Target: an effective hole mass of 0.997 mₑ (within 0.060 mₑ) among 15 crystals of three elements. Candidates are calculated one at a time with r2SCAN using the unnamed code.

Earlier calculations provide the minimum direct gap for all candidates, as shown here.

<table>
<tr><th>candidate</th><th>structure</th><th>minimum direct gap (eV)</th></tr>
<tr><td>Ca3SiSe</td><td>Imma</td><td>0.713</td></tr>
<tr><td>Ca3GeSe4</td><td>Pmmm</td><td>1.624</td></tr>
<tr><td>Rb3Na2Br5</td><td>I4/mmm</td><td>4.555</td></tr>
<tr><td>ZrGeO4</td><td>Cmmm</td><td>1.986</td></tr>
<tr><td>Al4SbAs3</td><td>P-43m</td><td>1.106</td></tr>
<tr><td>Ga2In3N5</td><td>Imm2</td><td>0.454</td></tr>
<tr><td>LiAuCl2</td><td>R-3m</td><td>1.943</td></tr>
<tr><td>Hf3SnO8</td><td>Immm</td><td>3.413</td></tr>
<tr><td>Li3PS4</td><td>I-42m</td><td>3.272</td></tr>
<tr><td>Th2TeN2</td><td>I4/mmm</td><td>2.035</td></tr>
<tr><td>Y2Si2S7</td><td>C2/m</td><td>2.307</td></tr>
<tr><td>ScAuO2</td><td>R-3m</td><td>2.284</td></tr>
<tr><td>Sc3GaN4</td><td>R-3m</td><td>1.952</td></tr>
<tr><td>Zn6Se5S</td><td>R3</td><td>2.018</td></tr>
<tr><td>HfSi3C4</td><td>P3m1</td><td>1.478</td></tr>
</table>

Earlier results for crystals of three elements show that those with a larger minimum direct gap mostly have a larger effective hole mass. This trend guides the choice of candidates, and it applies only to crystals of three elements.

The first candidate is Sc3GaN4, with an effective hole mass of 0.688 mₑ. Below target, so a larger minimum direct gap is needed. Y2Si2S7, at 2.307 eV, gives 0.973 mₑ. This crystal is the one sought, and the search ends after two runs.